Which biaxial strain in the (001) plane gives CuRh2Sn (Heusler) the minimum optical phonon frequency we want?

The task is to find the biaxial strain in the (001) plane at which CuRh2Sn (Heusler) has a minimum optical phonon frequency of 154.52 cm⁻¹, within 1.00 cm⁻¹. I use r2SCAN in VASP for the calculations. Keep in mind that the calculations cover just 0, +1.2, +2.4 and +3.6 %. Values in between were not computed.

At +3.6 %, the first result is 144.14 cm⁻¹. My first run already used a setting at one end of the range, and its value came out too low. That leaves only settings on one side, so I try +2.4 % next. It gives 153.88 cm⁻¹. That is close enough to 154.52 cm⁻¹, and the search ends.